Question: at which pressure does the minimum direct gap of AlGaInP3 (Cm) reach 1.47 eV, within 0.01 eV? Calculations with PBEsol in FLEUR MaX-R8.1 are used to find out. Geometries come from an earlier relaxation with PBE. Calculations are limited to 0, 1, 2 and 4 GPa.

At 0 GPa the result is 1.39 eV. First run used the outermost setting, and the value was too low. That leaves settings on one side only. Next: 2 GPa, which gives 1.55 eV. On a linear estimate the target lies at about 1.0 GPa. The closest setting that can be run is 1 GPa: 1.47 eV. Target reached, and the search ends after three runs.